The aim was to find the pressure that brings the mean nearest-neighbour distance of ScAuSn (half-Heusler) to 2.8176 Å, within 0.0008 Å. I calculated it with optB88-vdW in CP2K 2026.2. My runs can be set up at 0, 0.5, 1 and 1.5 GPa and nowhere else.

At 0 GPa, the first run gives 2.8231 Å. The current value is too high. From physics, pressure usually brings the atoms closer together. The next setting is therefore 1 GPa, and there the value is 2.8130 Å. Drawing a straight line through the last two points puts the target at about 0.54 GPa. At 0.5 GPa, the closest available setting, the result is 2.8181 Å. This is within the tolerance, so I ended the search here.